This entry looks for the biaxial strain in the (100) plane at which HfTiNb2C4 (C2/m) has a volume per atom of 11.333 Å³, within 0.010 Å³. The runs use MACE-MPA-0 in MACE. The choice of setting is limited to -1.5, -1, -0.5 and 0 %.

Starting at 0 % gives a value of 11.404 Å³. The value so far is too high. It is known that stretching a crystal usually gives it more volume. The next setting is therefore -0.5 %. It gives 11.329 Å³.

This is within the tolerance of the target. The search ends. By interpolation, exactly 11.333 Å³ corresponds to about -0.473 %.